The question is: what share of Se replaced by Te brings the lattice parameter c of ReMo3Se3S5 (Pm) to 12.40 Å, to within 0.02 Å? The calculations use LDA in SIESTA 5.4.2. For this question, the set of allowed settings is fixed: 0, 33.3, 66.7 and 100 %.

Run 1 is at 0 % and gives 12.27 Å. The result of the first run, made at the edge of the range of settings, was below the target. This leaves settings on one side only. Of these, 66.7 % is run next, with the result 12.64 Å. A linear estimate from the last two runs puts the target near 23 %. We use the closest available setting, 33.3 %. It gives 12.39 Å. This lies within the tolerance around the target, and the search is complete after three runs.